This search looks for the biaxial strain in the (001) plane at which ZrGeO4 (I4_1/a) reaches a mean nearest-neighbour distance of 1.847 Å, within 0.001 Å. I ran the calculations with PBEsol in the unnamed plane-wave code. I can only run calculations at the following settings: -1.5, -0.75, 0, +0.75 and +1.5 %.

I started at 0 % and obtained 1.840 Å. The value so far is too low. Since stretching a crystal usually moves its atoms apart, I moved to +0.75 %, which gave 1.847 Å. The result lies within the tolerance of the target, so no further runs are needed.